The question is which pressure gives BN (P6_3/mmc) a lattice parameter c of 6.1979 Å, within 0.0200 Å. It was answered by calculations with r2SCAN+rVV10 in VASP. Calculations are available only at the following settings: 0, 1.5, 3 and 4.5 GPa.

The first run, at 0 GPa, gives 6.5320 Å. The value so far is too high. Since pressure usually shortens the lattice parameters, the next setting to try is 3 GPa, which gives 6.1890 Å.

With 6.1890 Å at 3 GPa, the target of 6.1979 Å is met. In total the search used two runs. An interpolation between the runs puts the point where the value equals 6.1979 Å at about 2.92 GPa.